**Dependence of the volume per atom of ZrH (P4_2/mmc) on share of H replaced by F**

Calculations with r2SCAN in VASP 6.6.1 were used to establish at which share of H replaced by F the volume per atom of ZrH (P4_2/mmc) comes to 16.2 Å³, with a tolerance of 0.2 Å³. Calculations are available only at 0, 25, 50, 75 and 100 %.

The first run, at 50 %, gave 14.5 Å³. A value below the target was obtained, and one run alone gives no direction, so 25 % was tried next, with the result 13.9 Å³. This moved away from the target. The direction was therefore reversed, and 100 % gave 16.2 Å³. The target of 16.2 Å³ is thereby met within the tolerance, and the search was stopped.

All runs described above are listed in the following table in the order in which they were carried out.

| share replaced (%) | volume per atom (Å³) |
|---|---|
| 50 | 14.5 |
| 25 | 13.9 |
| 100 | 16.2 |